Goal: the strain along [010] under uniaxial stress where CdPb3Te3Se (Pmmm)'s volume per atom comes to 29.049 Å³, within 0.040 Å³. Calculations are done with LDA in GPAW 26.7.0. We can run the calculation at -3.6, -2.4, -1.2 and 0 % only.

At −2.4 %, the first run gives 28.761 Å³. At this point the value is too low. The next setting follows from a known fact: stretching a crystal usually gives it more volume. So we take 0 %. This gives 29.369 Å³. The last two runs give a straight line. It reaches the target at about −1.3 %. We run at −1.2 %, the nearest setting, and get 29.059 Å³. This is within the tolerance. The search ends.